The aim here is to find the thickness of a film with (100) faces for which NbVO5 (Pmn2_1) has a minimum direct gap of 2.3 eV, to within 0.1 eV. Calculations were carried out with VASP at the LAK level. The structures employed here were taken from earlier relaxations performed with PBE. Runs are available at 3.7, 5.6, 7.4 and 9.3 Å and at no other settings.

A calculation at 7.4 Å gives a value of 2.5 eV. This is too high, and since a single run does not indicate which direction to take, a second run was performed at 3.7 Å. It gives 2.8 eV. This moves away from the target. Going in the opposite direction to 9.3 Å yields 2.3 eV. With the target of 2.3 eV now matched within the tolerance, the search ends after three runs.